Search over pressure for a target minimum direct gap in MgZnO2 (Cm)

Goal: a minimum direct gap of 3.798 eV (within 0.009 eV) for MgZnO2 (Cm), reached by changing the pressure. Calculations were done with HSE06@PBE in GPAW 26.7.0. The crystal structures had been relaxed with r2SCAN before these calculations. Only the settings 0, 2, 4 and 6 GPa were available for the runs.

At 0 GPa, the first calculation gave 3.728 eV. After the first run at the end of the range gave too low a value, the only settings left were on one side of it. We ran 2 GPa next. The result was 3.781 eV. The direction was right, but the step fell short. We went further, to 6 GPa, and got 3.874 eV. The target lay between the results at 2 GPa and 6 GPa, so the next run was at 4 GPa, between the two. It gave 3.828 eV. We found no setting that hit 3.798 eV within the tolerance. The neighbouring settings 2 GPa and 4 GPa fell on either side of it, and the closer result came from 2 GPa, at 3.781 eV. A straight line through both results crossed the target near 2.7 GPa.

All runs described above are listed below in the order in which they were made.

| pressure (GPa) | minimum direct gap (eV) |
|---|---|
| 0 | 3.728 |
| 2 | 3.781 |
| 6 | 3.874 |
| 4 | 3.828 |